### Memo: refractive index requirement and candidate selection among crystals of four elements

Question: which of 9 crystals of four elements has a refractive index of 1.51, within 0.03? The refractive index is calculated for one candidate at a time with r2SCAN in the unnamed code. All geometries come from an earlier relaxation with PBE. Below are the candidates with their band gap, obtained in earlier calculations.

```
candidate   structure  band gap (eV)
ScAlIn2N4          Cm          1.479
Al3Ga2InN6         P1          2.682
Y2ScAlN4           Cm          2.265
ZrSi4GeN8          Pm          3.137
Al3GaIn2N6         P1          2.283
LiInTl2F6       Fm-3m          4.545
Pb2BrClF2        P4mm          3.458
Sc3AlGa2N6         Cm          2.857
CsTlSnF6         P3m1          5.524
```

As earlier results for crystals of four elements show, a larger band gap usually means a lower refractive index. Candidates are chosen with this in mind.

Starting with ScAlIn2N4 gives a refractive index of 2.46. The value is above target. A larger band gap should help, so LiInTl2F6 (band gap 4.545 eV) was run next and gives 1.72. From the last two results, a linear estimate calls for a band gap of roughly 5.415 eV. Next is CsTlSnF6, with 5.524 eV, returning 1.49. That matches the target of 1.51, and the search ends after three runs.